For Mg7ZnO8 (P2/m), the pressure is sought at which the minimum direct gap equals 3.89 eV to within 0.01 eV. The minimum direct gap is calculated with PBE+D3(BJ) using SIESTA 5.4.2. Calculations could be carried out only at the following settings: 0, 1.5, 3 and 4.5 GPa.

A first calculation was made at 0 GPa. It gave 3.77 eV. Since the first run already sat at the end of the range and fell short of the target, the only settings left to test are on the opposite side. Setting 3 GPa was taken next and gave 3.91 eV. With the target between the values at 0 GPa and 3 GPa, the intermediate setting 1.5 GPa was tried. It gave 3.84 eV. The target of 3.89 eV is bracketed by the results for 1.5 GPa and 3 GPa, which are neighbours among the available settings. Both miss the tolerance, so no setting is accepted. The result for 3 GPa is the closest, at 3.91 eV. By linear interpolation the target would be reached at about 2.6 GPa.